Screening crystals of space group P-1 for a specified density

The search covers 10 crystals of space group P-1, of which one with a density of 6.413 g/cm³, to within 0.200 g/cm³, is required. Each candidate is calculated individually with PBE in VASP.

The mean atomic mass of each candidate, already known, is listed in the following table.

| candidate | mean atomic mass (u) |
|---|---|
| LaTlCl4 | 81 |
| SnSe2 | 92 |
| Nb | 93 |
| ScPb | 126 |
| VAl4N5 | 23 |
| HoAuF4 | 73 |
| In2S | 87 |
| K | 39 |
| In2SiH2 | 52 |
| Mg5Te2 | 54 |

Earlier results for crystals of space group P-1 show that those with a higher mean atomic mass mostly have a higher density, and this guides the choice of candidates.

ScPb is calculated first and gives 8.213 g/cm³. Since the value exceeds the target, the next candidate should have a lower mean atomic mass. The choice falls on Nb (93 u), which gives 8.580 g/cm³. Against the expected tendency, Nb lies further from the target than before. The mean atomic mass evidently does not determine the outcome on its own, and the search proceeds. To lower the result, the search moves to a lower mean atomic mass, selecting HoAuF4 (73 u). The value obtained is 6.453 g/cm³. This identifies the crystal sought, and the search concludes after three runs.